Reaching a target mean nearest-neighbour distance in SiC (P6_3mc) by varying the biaxial strain in the (10-10) plane

We want the biaxial strain in the (10-10) plane at which SiC (P6_3mc) has a mean nearest-neighbour distance of 1.8890 Å. A deviation of up to 0.0006 Å is acceptable. The calculations use PET-MAD-S 1.6 in UPET 0.3.1. Runs are available only at -1, -0.5, 0, +0.5 and +1 %.

The first run, at 0 %, gives 1.8862 Å. At this point the value is too low. A known fact helps here: stretching a crystal usually moves its atoms apart. It points the search toward +0.5 %. The value for +0.5 % is 1.8877 Å. Draw a straight line through the last two results. It meets the target near +0.93 %. We run the nearest setting, +1 %, and get 1.8893 Å. This falls within the tolerance. No further runs are needed.